Setting the minimum direct gap of MgZn2CdO4 (R3m): a search over strain along [0001] under uniaxial stress

At which strain along [0001] under uniaxial stress does the minimum direct gap of MgZn2CdO4 (R3m) reach 1.939 eV, within 0.005 eV? This is answered with mBJ calculations in VASP 6.6.1. Before these calculations, all structures had been relaxed with r2SCAN. The available settings are limited to -2, -1, 0, +1 and +2 %.

Starting at 0 %, the calculation gives 1.950 eV. Too high. With one run the direction is unknown, so a second run is made at -2 %: 2.002 eV.

Moving the other way, to +1 %, gives 1.923 eV. Result: no suitable setting. The target, 1.939 eV, is bracketed by 0 % and +1 %, which are adjacent among the available settings. Neither is within tolerance. The nearest value, 1.950 eV, comes from 0 %. Interpolating linearly gives about +0.4 %.